**Finding the biaxial strain in the (001) plane at which CsCdCl3 (cubic perovskite) reaches a target density**

At which biaxial strain in the (001) plane does the density of CsCdCl3 (cubic perovskite) reach 4.101 g/cm³, within 0.009 g/cm³? Runs with PET-OMAD-S+D3(BJ) in UPET answer this. Runs are restricted to 0, +1, +2 and +3 %, and the search is confined to these settings.

The search begins at 0 %, with a result of 4.284 g/cm³. It is known that stretching a crystal usually lowers its density. Because the current value is too high, the next run used +2 % and obtained 4.164 g/cm³. A straight line through the last two runs reaches the target at about +3.0 %. The nearest available setting, +3 %, gives 4.104 g/cm³. Since the result is within the tolerance, the search ends.